Calculations with PET-MAD-S 1.6 in UPET were run to find the pressure that brings the density of HfWO5 (Pmn2_1) to 7.552 g/cm³, within 0.030 g/cm³. Only the following settings are available for the runs: 0, 4, 8 and 16 GPa.

The search begins at 0 GPa, which gives 7.373 g/cm³.

So far the value is too low. Since pressure raises the density, the next setting lies on the side that corrects this, and 8 GPa gives 7.716 g/cm³.

According to a straight line through the last two runs, about 4.2 GPa should meet the target. The run at 4 GPa, the closest setting, gives 7.551 g/cm³.

With this, the search is complete after three runs.